Here we search among 11 crystals of space group I-42d for one with an elastic constant C44 of 25.9 GPa, within 2.0 GPa. Each candidate is calculated in turn with PBEsol in the unnamed code.

For each candidate, the mean nearest-neighbour distance is available from previous calculations and is listed below.

```
candidate  mean nearest-neighbour distance (Å)
In2AsP                                    2.57
BePbN2                                    1.89
LiGaTe2                                   2.65
AgGaS2                                    2.34
In2BiAs                                   2.71
AlInAs2                                   2.50
MgSiAs2                                   2.42
ZnPbP2                                    2.42
Mg2GeO4                                   1.83
InAuTe2                                   2.74
YCuTe2                                    2.67
```

To choose the next candidate, we rely on a trend seen in earlier results for crystals of space group I-42d: a larger mean nearest-neighbour distance mostly comes with a lower elastic constant C44.

For the first candidate, MgSiAs2, the calculation gives 41.1 GPa. That is too high, so next comes a crystal with a larger mean nearest-neighbour distance: In2AsP, whose mean nearest-neighbour distance is 2.57 Å. It gives 39.1 GPa. The value is too high. InAuTe2 has a larger mean nearest-neighbour distance, namely 2.74 Å, so it comes next, giving 22.6 GPa. Drawing a straight line through the last two points, we expect the target at a mean nearest-neighbour distance of roughly 2.71 Å. In2BiAs, with 2.71 Å, is nearest among those left. Its result is 26.0 GPa. So this is the crystal in question, and no further candidates need to be checked.